# Identification of a crystal with a specified elastic constant C12 among crystals that contain copper

The search concerns which of 12 crystals that contain copper has an elastic constant C12 of 35.45 GPa to within 5.00 GPa. Candidates are evaluated one by one using r2SCAN in the unnamed code.

For each candidate, the formation energy obtained in earlier calculations is summarised in the table below.

```
candidate	formation energy (eV/atom)
Al3CuP2Se2 (P-4m2)	-0.745
Hf2AlCu (P4/mmm)	-0.247
AlCu2Ag (P-3m1)	-0.006
Cu2AgPt (I-4m2)	-0.015
CuAgRhIr (P3m1)	0.162
Cu2ZnSnS4 (I-42m)	-0.591
InCuSe2 (P-4m2)	-0.555
CuPdSn2 (P-3m1)	-0.247
CuAg2Sn (I-4m2)	0.111
Al5CuWMo (P4/mmm)	-0.237
Al2CuAu (P3m1)	-0.077
TiCuAg (P3m1)	0.142
```

Among crystals that contain copper, a higher elastic constant C12 has mostly been found together with a higher formation energy in earlier work. The selection is guided accordingly.

The first candidate, Cu2ZnSnS4, yields an elastic constant C12 of 66.34 GPa. A lower formation energy is sought next because the value is too high, and Al3CuP2Se2, with a formation energy of -0.745 eV/atom, gives 36.29 GPa. This result is within the tolerance, so this crystal was identified as the one sought.